Looking among crystals that contain aluminium for a set Debye temperature

A Debye temperature of 474.99 K, to within 10.00 K, is wanted from among 10 crystals that contain aluminium. The Debye temperature is worked out in SIESTA with PBE, one crystal at a time.

Earlier calculations give the mean nearest-neighbour distance of each candidate, as listed below.

```
candidate	structure	mean nearest-neighbour distance (Å)
La3AlN	Pm-3m	2.7747
Al2GaAs3	I-4m2	2.4973
K2LiAlF6	Fm-3m	2.0742
TiAl6W	P4/mmm	2.7062
La3AlP	Pm-3m	3.0238
CaLiAlAg	F-43m	2.9735
ZrAl2Cu	P4/nmm	2.7387
AlIn2As3	I-4m2	2.5986
InAlSb2	R3m	2.7435
Sc3AlN4	Cmmm	2.1902
```

Among crystals that contain aluminium, a larger mean nearest-neighbour distance has mostly gone with a lower Debye temperature in earlier results. The search uses this as a guide, within crystals that contain aluminium. The search starts with TiAl6W, whose Debye temperature comes out at 550.72 K. Too high. The next candidate should have a larger mean nearest-neighbour distance, so La3AlN (2.7747 Å) is tried. It gives 306.59 K. A straight line through the two latest results meets the target at a mean nearest-neighbour distance of about 2.7274 Å. ZrAl2Cu (2.7387 Å) is the nearest still untried, and it gives 444.66 K. The search ended without a match. The results so far and the rule guiding the search put the mean nearest-neighbour distance of the wanted crystal between 2.7062 Å and 2.7387 Å. No untried candidate falls in that range. The closest result was that of ZrAl2Cu, at 444.66 K.